Among 14 crystals of space group R3m, I searched for one with a minimum direct gap of 0.771 eV, within 0.090 eV. The calculations used PBEsol in the unnamed code, one candidate per run. Each candidate's mean nearest-neighbour distance is known from earlier calculations, as follows:

| candidate | mean nearest-neighbour distance (Å) |
|---|---|
| Si4GeC5 | 1.8903 |
| Zn2SeS | 2.3488 |
| MgAlInO4 | 1.9438 |
| Zn4PbS5 | 2.3652 |
| RbLiTaNbO6 | 1.9973 |
| Mg5Zn3Se8 | 2.6805 |
| Zn2Cd2HgS5 | 2.4135 |
| Cs2TiBr3Cl3 | 2.6931 |
| PbTiO3 | 1.9903 |
| AlBN2 | 1.6412 |
| Zr2AuRhSn2 | 2.6914 |
| Al3In2Sb5 | 2.6923 |
| ZnCdTe2 | 2.6754 |
| Sc4TeSeC2 | 2.2635 |

Earlier results tell us something about crystals of space group R3m. When the mean nearest-neighbour distance is larger, the minimum direct gap is mostly smaller. I relied on that. The first candidate is AlBN2. Its minimum direct gap comes out as 3.828 eV. The value is too high. Next came Mg5Zn3Se8, with a larger mean nearest-neighbour distance of 2.6805 Å. That gives 0.474 eV. A straight line through the last two results puts the target at a mean nearest-neighbour distance of about 2.5885 Å. ZnCdTe2 comes nearest among those left, at 2.6754 Å. It gives 0.713 eV. So this is the crystal that meets 0.771 eV.